We searched for the pressure that brought the linear thermal expansion coefficient at 300 K of GaCuO2 (R-3m) to 4.07 ×10⁻⁶/K, within 0.10 ×10⁻⁶/K, using PBEsol calculations in VASP 6.6.1. The available settings were 0, 5, 10, 15 and 20 GPa, and no runs were made at other values.

At 10 GPa, the first calculation gave 5.08 ×10⁻⁶/K. The value was above the target. Since a single run gave no direction, we tried 15 GPa next, which gave 4.51 ×10⁻⁶/K. The last two runs, joined by a straight line, pointed to about 18.9 GPa. The next run was therefore made at 20 GPa, the nearest available setting, and gave 4.03 ×10⁻⁶/K. This was close enough to the target, and we stopped the search at that point.